### Finding the shear strain between [1-100] and [0001] that gives HfSeS (P3m1) a set band gap

Find, with PBE+D3(BJ) in GPAW, the shear strain between [1-100] and [0001] that gives HfSeS (P3m1) a band gap of 0.47 eV within 0.01 eV. Runs can be made at 0, +2.25, +4.5 and +6.75 % only.

The run at 0 % comes out at 0.54 eV. Since the first run, at an end setting, already gave a value that is too high, only one side is left. Next: +2.25 %, giving 0.51 eV. The last two runs, joined by a straight line, point to about +5.2 %. At +4.5 %, the closest available, the result is 0.47 eV. This is within the tolerance of the target, so the search ends.